## Biaxial strain in the (001) plane needed for a given mean nearest-neighbour distance in Cu3SbSe4 (I-42m)

We look for the biaxial strain in the (001) plane that brings the mean nearest-neighbour distance of Cu3SbSe4 (I-42m) to 2.408 Å, within 0.001 Å, using PET-OMAD-S calculations in UPET 0.3.1. The accessible settings are limited to 0, +1, +2 and +3 %.

Starting at 0 %, the result is 2.403 Å.

+1 % is chosen next, because the value is too low and stretching a crystal usually moves its atoms apart. It gives 2.408 Å.

This lies within the tolerance of the target, so no further run is needed. Total: two runs.